The volume per atom of TiAl (P4/mmm) is to be brought to 16.31 Å³, within 0.01 Å³, by choosing the strain along [100] under uniaxial stress. Each run is a PBE calculation in CP2K. We may carry out runs at -2, -1, 0, +1 and +2 % and at no intermediate or additional settings.

We start at 0 % and obtain 16.24 Å³. The current result is too low. Given that stretching a crystal usually gives it more volume, +2 % is the sensible next choice, and it yields 16.38 Å³. A straight line through the two latest results meets the target near +1.0 %, so the next run is at +1 %: 16.31 Å³. This falls within the tolerance, which ends the search.